We seek, among 10 crystals of space group F-43m that contain platinum, a crystal with a minimum optical phonon frequency of 172.68 cm⁻¹ to within 4.00 cm⁻¹. Each candidate is calculated in turn with EAM, using LAMMPS. Previous calculations have already established the mean nearest-neighbour distance of the candidates, and these values are listed here.

<table>
<tr><th>candidate</th><th>mean nearest-neighbour distance (Å)</th></tr>
<tr><td>AlCuAgPt</td><td>2.676</td></tr>
<tr><td>TiCu4Pt</td><td>2.519</td></tr>
<tr><td>TiCoPtMo</td><td>2.692</td></tr>
<tr><td>FeNi2Pt</td><td>2.466</td></tr>
<tr><td>FePd2Pt</td><td>2.615</td></tr>
<tr><td>TiAlCuPt</td><td>2.696</td></tr>
<tr><td>TiPt4Mo</td><td>2.721</td></tr>
<tr><td>AlNiCuPt</td><td>2.544</td></tr>
<tr><td>NiCu2Pt</td><td>2.487</td></tr>
<tr><td>TaAlCuPt</td><td>2.723</td></tr>
</table>

Earlier results for crystals of space group F-43m that contain platinum show that those with a larger mean nearest-neighbour distance mostly have a lower minimum optical phonon frequency. This guides the choice among the candidates. We begin with TaAlCuPt, for which the calculation gives 111.07 cm⁻¹. As the last result is too low, we move to FePd2Pt, whose mean nearest-neighbour distance is smaller at 2.615 Å, and obtain 125.17 cm⁻¹. Since the result falls short of the target, we turn to a smaller mean nearest-neighbour distance and take TiCu4Pt, with 2.519 Å, which gives 51.52 cm⁻¹. With TiCu4Pt the result moves away from the target rather than towards it. The mean nearest-neighbour distance is thus not all that matters, though it still guides the further search. Being too low, this points towards a smaller mean nearest-neighbour distance. The candidate FeNi2Pt, with a mean nearest-neighbour distance of 2.466 Å, gives 175.29 cm⁻¹. The value lies within the tolerance, so this is the crystal the search was meant to find.